A search over the biaxial strain in the (001) plane for a given density of TiClO (Pmmn)

The exercise asked at which biaxial strain in the (001) plane the density of TiClO (Pmmn) reached 3.50 g/cm³, within 0.01 g/cm³. Calculations with r2SCAN+D3(BJ) in VASP were used to answer it. Calculations were limited to the settings -3, -1.5, 0, +1.5 and +3 %.

A first run was made at 0 %. It gave 3.43 g/cm³. Given a value that was too low, and given that stretching a crystal usually lowers its density, the search moved to -1.5 %. The calculation returned 3.47 g/cm³. From the last two runs, a linear estimate put the target at about -2.6 %. The nearest setting we could use was -3 %. It gave 3.50 g/cm³. This was within the tolerance of the target, and the search ended after three runs.

For reference, the runs were tabulated as follows, in the sequence in which they were performed.

\begin{tabular}{lr}
\hline
strain (\%) & density (g/cm³) \\
\hline
0 & 3.43 \\
-1.5 & 3.47 \\
-3 & 3.50 \\
\hline
\end{tabular}